For CdO (zinc blende), the biaxial strain in the (001) plane is sought at which the in-plane stress equals −0.5 GPa within a tolerance of 0.1 GPa. The calculations are done with LAK in VASP. Runs are possible at -1.5, -0.75, +0.75 and +1.5 %, and at no intermediate or other setting.

A first run is made at +0.75 %. It gives 0.4 GPa. It is known that more stretching needs more tensile stress. As the value so far is too high, the next setting lies on the side this indicates, and the run at −1.5 % gives −0.9 GPa. A linear estimate from the last two results places the target at about −0.81 %. The closest setting available, −0.75 %, gives −0.5 GPa. The target is thus met within the tolerance, and the search concludes after three runs.

All of the runs discussed above appear in the following table, in chronological order.

| strain (%) | in-plane stress (GPa) |
|---|---|
| 0.75 | 0.4 |
| −1.5 | −0.9 |
| −0.75 | −0.5 |